TaB2 (P6/mmm): lattice parameter a against pressure

Which pressure gives TaB2 (P6/mmm) a lattice parameter a of 3.0604 Å, within 0.0008 Å? This is found by calculation, with SCAN in GPAW. The choice is restricted to 0, 2, 4 and 6 GPa.

The first run, at 0 GPa, gives 3.0707 Å.

So far the result is too high. It is known that pressure usually shortens the lattice parameters. The search therefore moves to 4 GPa, which gives 3.0602 Å. That is within the tolerance, so the search ends here.